### Target lattice parameter b for Si2CO6 (C222): search over pressure

The pressure is sought at which Si2CO6 (C222) has a lattice parameter b of 8.0631 Å, to within 0.0050 Å. The lattice parameter b is calculated with PBEsol using VASP 6.6.1. Calculations are available only at the following settings: 0, 2.5, 5 and 7.5 GPa.

The first run, at 7.5 GPa, gives 8.0340 Å. It is known that pressure usually shortens the lattice parameters. As the value was too low, the search moved to 5 GPa, and the result was 8.0655 Å. This lies within the tolerance of the target value, and the search ends here. Between the runs, the interpolated setting for exactly 8.0631 Å is about 5.19 GPa.